The target is an energy above the undeformed crystal of 0.8 meV/atom for Cu (fcc), with a tolerance of 0.3 meV/atom. The biaxial strain in the plane normal to [001] is varied between runs, each calculated with r2SCAN in the unnamed code. At settings other than +0.5, +1, +1.5, +2, +2.5 and +3 %, no runs could be done.

The calculation at +3 % serves as a starting point and gives 7.1 meV/atom. The current result is too high, and the energy rises as the crystal is deformed further. This fixes the side on which the next setting is chosen. At +2.5 % the calculation gives 5.1 meV/atom.

The change was in the right direction but insufficient, so the setting is moved further to +1.5 %. This gives 2.0 meV/atom. The last step went in the right direction but not far enough. The next run is at +1 %, further along, and gives 0.9 meV/atom. This lies within the tolerance, and the search ends after four runs.